# Finding the strain along [0001] under uniaxial stress at which SiGe2Sn (R3m) reaches a wanted transverse strain

At which strain along [0001] under uniaxial stress does the transverse strain of SiGe2Sn (R3m) reach 0.26 %, within 0.03 %? We answer this with PBE calculations in VASP 6.6.1. Runs can be performed at -1.6, -0.8, +0.8 and +1.6 %, but not at any intermediate setting.

We start at +0.8 %, which gives −0.15 %. The value we have is too low, and a crystal that is stretched in one direction usually shrinks across it. This places the next run at −0.8 %, which returns 0.14 %. By a linear estimate the target lies near −1.46 %. The nearest setting we can use is −1.6 %, which gives 0.28 %. That result meets the target of 0.26 % within the tolerance, and we stop after three runs.